The objective is a lattice parameter a of 3.28 Å for WSe2 (P6_3/mmc), to within 0.01 Å, by adjusting the pressure. Each run is a rev-vdW-DF2 calculation in VASP 6.6.1. Only the following settings can be evaluated: 0, 2, 4 and 6 GPa.

An initial run is made at 0 GPa and gives 3.30 Å. At this stage the result is too high. It is known that pressure usually shortens the lattice parameters. The search therefore moves to 4 GPa, where the value is 3.26 Å.

Using a linear estimate from the last two runs, the target lies at about 2.0 GPa. The nearest available setting, 2 GPa, gives 3.28 Å. This is within the tolerance of the target, and the search ends.